### Using the biaxial strain in the (11-20) plane to bring the band gap of BP (wurtzite) to a wanted value

For BP (wurtzite), we look for the biaxial strain in the (11-20) plane at which the band gap comes to 0.378 eV, allowing a deviation of 0.040 eV. Each run uses PBEsol in Quantum ESPRESSO 7.5. Calculations are available only at the following settings: -3.6, -2.4, -1.2 and 0 %.

A first calculation at 0 % returns 0.826 eV. Here the first result is too high, and it came from an extreme setting. That leaves settings on one side only. Taking −1.2 % next, we obtain 0.693 eV. The linear estimate from the last two runs is about −4.0 %. Taking the nearest setting, −3.6 %, we find 0.000 eV. Drawing a straight line through the last two points gives an estimate of about −2.3 %. We run the nearest setting, −2.4 %, and get 0.365 eV. That value lies close enough to the target of 0.378 eV, and the search stops after four runs.